In search of the right biaxial strain in the (0001) plane: the band gap of GaPO4 (P3_121)

The aim here is to find the biaxial strain in the (0001) plane at which GaPO4 (P3_121) attains a band gap of 4.451 eV, to within 0.008 eV. The answer comes from calculations with PBE, run in VASP 6.6.1. Within this study, a crystal can be computed at -2.4, -1.2, 0, +1.2 and +2.4 % only.

Starting at 0 % gives a value of 4.406 eV. This is too low, and a single run does not show which way to go, so a second run is made at -2.4 %. It gives 4.474 eV.

Drawing a straight line through the last two points places the target near -1.6 %. The run is made at -1.2 %, the nearest possible setting, and returns 4.453 eV. The value is acceptably close to 4.451 eV, and no further runs are required.

The runs described above are gathered here in a single table, arranged in the order of their execution.

\begin{tabular}{lr}
\hline
strain (\%) & band gap (eV) \\
\hline
0 & 4.406 \\
-2.4 & 4.474 \\
-1.2 & 4.453 \\
\hline
\end{tabular}